Target volume per atom of Al3InAsN3 (P3m1) and the corresponding biaxial strain in the (0001) plane

A volume per atom of 14.493 Å³, within 0.030 Å³, was sought for Al3InAsN3 (P3m1) by varying the biaxial strain in the (0001) plane. All runs were performed with PET-MAD-S 1.6 in UPET. Runs are restricted to the settings 0, +1, +2 and +3 %.

The first run, at +1 %, gave 14.331 Å³.
The result up to this point was too low. This, together with the fact that stretching a crystal usually gives it more volume, led to +2 % being calculated next, and 14.511 Å³ was obtained.
The value agrees with the target of 14.493 Å³ within the tolerance, and the search was therefore stopped after two runs.